For CaGaGeH (P3m1), the share of Ge replaced by Sn is sought at which the mean nearest-neighbour distance equals 2.113 Å within a tolerance of 0.003 Å. The mean nearest-neighbour distance is calculated with PBEsol using VASP. Calculations are available only at 0, 33.3, 66.7 and 100 %.

A first calculation at 100 % yields 2.142 Å. A value that is too high at the very edge of the range leaves only one direction open. Accordingly, 33.3 % is tried next, with a result of 2.093 Å. The last two results, joined by a straight line, point to about 61 %. The nearest available setting is used, at 66.7 %, and gives 2.112 Å. This is within the tolerance of the target, and the search ends here.

The following table gives all runs in the order in which they were made.

```
share replaced (%),mean nearest-neighbour distance (Å)
100,2.142
33.3,2.093
66.7,2.112
```